The task: among 12 crystals that contain lutetium, find one whose band gap is 1.0 eV, within 0.1 eV. We run PBEsol in GPAW for one crystal at a time. Before these calculations, the structures had been relaxed with PBE. For each candidate we already know the mean atomic mass. The table lists it.

```
candidate,structure,mean atomic mass (u)
LuNbSiGeO8,I-4m2,41.38
Lu2VCrO6,P4/mmm,54.89
LaLuY2O6,Cm,58.77
LuScSi2O7,C2,35.28
LaLuIr6B4,P6/mmm,125.87
CeLuSn6,P4/mmm,128.42
LuTlO2,R-3m,102.84
LuYAl2O6,Pm,41.38
La5LuO9,P3m1,67.57
Lu2ScIn9,P-3m1,119.02
LuYO3,R-3c,62.37
LuScP2,P4/mmm,70.47
```

Earlier results for crystals that contain lutetium show that those with a higher mean atomic mass mostly have a smaller band gap. We use this to guide the choice.

The first candidate is Lu2ScIn9. Its band gap comes out as 0.0 eV. This is too low, so we go to a crystal with a lower mean atomic mass. That is LuTlO2, with 102.84 u. Its result is 1.0 eV. So the search ends here, after two runs. This is the crystal we wanted.